### Searching crystals that contain platinum for a target volume per atom

Which of these 15 crystals that contain platinum reaches a volume per atom of 11.8 Å³, to within 0.6 Å³? To find out, we run MACE-MPA-0 calculations in MACE, one crystal after another. The table below lists the mean atomic mass of each candidate, which is already known.

```
candidate    structure  mean atomic mass (u)
FeCo2Ni4Pt       P-4m2                  75.4
LaFePtSi2        I-4m2                  89.2
BaPtGe           P-6m2                 135.0
Pd2PtRuGe4          Pm                  99.9
AgPtRhBi         F-43m                 153.7
Na7Pt4Sb            R3                  88.6
Al2PtIr         P4/mmm                 110.3
Pt2Mo           I4/mmm                 162.0
MgZnPt6O8         Pm-3                  86.8
FeCo2Pt2        I4/mmm                 112.8
MnPt3O8           C2/m                  64.0
Ni3PtGe4        P2_1/m                  82.7
MnNi2Pt           C2/m                  91.9
Pt3IrSi2Ge2         Pm                 122.4
Fe2NiPt3          P2/m                 125.9
```

Earlier results for crystals that contain platinum show that those with a higher mean atomic mass mostly have a larger volume per atom. This guides which candidate to try next.

First up is Pt3IrSi2Ge2. The calculation gives a volume per atom of 15.8 Å³. That is too high, so we move to a crystal with a lower mean atomic mass: Pd2PtRuGe4, at 99.9 u. It gives 16.2 Å³. For Pd2PtRuGe4, the value went the wrong way despite the rule of thumb. The mean atomic mass does not tell the whole story. We need to come down, so we try FeCo2Ni4Pt, whose mean atomic mass of 75.4 u is lower. The calculation gives 11.7 Å³. The result lies within the tolerance, which makes this crystal the answer.